The density of MgSnPb4S6 (P2/m) as a function of biaxial strain in the (100) plane

Using UPET with PET-MAD-S 1.6, we search for the biaxial strain in the (100) plane giving MgSnPb4S6 (P2/m) a density of 6.39 g/cm³, within 0.01 g/cm³. The available settings are 0, +0.5, +1 and +1.5 %, and runs are limited to these.

At +1.5 %, the first result is 6.35 g/cm³.

It is known that stretching a crystal usually lowers its density. As the current value is too low, the search moves to +1 % and obtains 6.39 g/cm³. That is close enough to the target of 6.39 g/cm³, and the search stops here.